The degree of spin polarisation near the Fermi level of crystals that contain hafnium: picking a crystal that meets a target

Here is a search problem. Which of these 8 crystals that contain hafnium has a degree of spin polarisation near the Fermi level of 62 % to within 4 %? We answer it with VASP at the r2SCAN level, one candidate after another. The table below lists the mean nearest-neighbour distance of each candidate, known from earlier calculations.

```
candidate,structure,mean nearest-neighbour distance (Å)
Zr2HfVN4,Pmm2,2.222
HfFe2,cubic Laves,2.623
Sr2HfRuO6,C2/m,2.111
HfTiTaO6,Imm2,2.109
HfVC,P3m1,2.127
Ba2HfRuO6,Fm-3m,2.192
Ba2HfRuO6,P4/mmm,2.196
Hf2Cr3CN4,R-3m,2.165
```

Among crystals that contain hafnium, a larger mean nearest-neighbour distance has mostly gone with a lower degree of spin polarisation near the Fermi level in earlier results, which tells us where to look.

First up is Sr2HfRuO6, with a result of 100 %. Since the result exceeds the target, the next candidate has a larger mean nearest-neighbour distance. This is Zr2HfVN4 (2.222 Å), which gives 4 %. Using a linear estimate through the last two points, we aim for a mean nearest-neighbour distance of about 2.155 Å. That leads us to Hf2Cr3CN4, with 2.165 Å, and the result is 13 %. Being below the target, the result points to a smaller mean nearest-neighbour distance. For HfVC (mean nearest-neighbour distance 2.127 Å), the calculation gave 28 %. At this point the exercise has a clear outcome. Following the rule, the wanted crystal should have a mean nearest-neighbour distance from 2.111 Å to 2.127 Å, but no untried candidate lies in that interval. Of the crystals we did compute, HfVC came nearest, with 28 %. In all, the search took four runs.